Screening crystals that contain yttrium by elastic constant C11

The elastic constant C11 should be 329 GPa, within 9 GPa. Candidates: 15 crystals that contain yttrium, calculated in turn with SevenNet-0 in SevenNet.

The table lists the volume per atom of each candidate, taken from earlier calculations.

| candidate | volume per atom (Å³) |
|---|---|
| Y4ZnP4O (P-43m) | 20.71 |
| La5YO9 (P3m1) | 16.17 |
| YAgSeO (R3m) | 18.55 |
| Ce2YScO6 (P3m1) | 14.08 |
| Lu2YAlO6 (R-3) | 12.65 |
| KYF4 (R-3m) | 16.46 |
| YAgTeO (R3m) | 20.78 |
| YCuO3 (cubic perovskite) | 10.83 |
| YAlIn2O6 (R3) | 12.48 |
| LaY4P5 (R-3m) | 23.76 |
| Y2ScBiO6 (R3) | 14.70 |
| YSc4N5 (R-3m) | 12.18 |
| Y3GaN4 (R-3m) | 13.54 |
| Y3InP4 (Pm-3m) | 22.86 |
| LiYRhSb (F-43m) | 18.55 |

Among crystals that contain yttrium, a larger volume per atom has mostly gone with a lower elastic constant C11 in earlier results. The search uses this to pick candidates.

The first candidate is YAgTeO. Its elastic constant C11 comes out as 47 GPa. Below target. Next is YCuO3, with a smaller volume per atom of 10.83 Å³: 330 GPa. This crystal meets the target within the tolerance. The search stops here.